**A crystal with a target volume per atom among crystals of space group R-3m**

I wanted to find, among 14 crystals of space group R-3m, one with a volume per atom of 20.711 Å³ give or take 0.700 Å³. Each candidate was calculated in turn with r2SCAN+D3(BJ) in VASP. The table below gives the known mean atomic mass of each candidate.

| candidate | mean atomic mass (u) |
|---|---|
| Bi2S3 | 103 |
| Bi2Sb2S3 | 108 |
| Rb2KAu3Sb2 | 131 |
| PtSe | 137 |
| KNaF2 | 25 |
| ZnGa2S4 | 48 |
| NbS2 | 52 |
| GaTe | 99 |
| La2GeI2 | 121 |
| Sb2S3 | 68 |
| GaS | 51 |
| TiSe2 | 69 |
| ZrO2 | 41 |
| Bi3Se4 | 135 |

Earlier results for crystals of space group R-3m suggest that the volume per atom is mostly larger when the mean atomic mass is higher. That guided my choice.

For Sb2S3, my first candidate, the volume per atom is 24.165 Å³. With the value too high, the next candidate is ZnGa2S4, with a lower mean atomic mass (48 u). It yields 20.006 Å³. The straight line through the last two points hits the target around a mean atomic mass of 51 u. GaS is closest among the rest, with 51 u, and gives 21.506 Å³. So the search ends without a result this time. Given what I've computed and the rule I followed, a mean atomic mass between 48 u and 51 u is what I'd need, but there's no untried candidate left in that range. The value that came closest was that of ZnGa2S4, 20.006 Å³, and that was after three runs.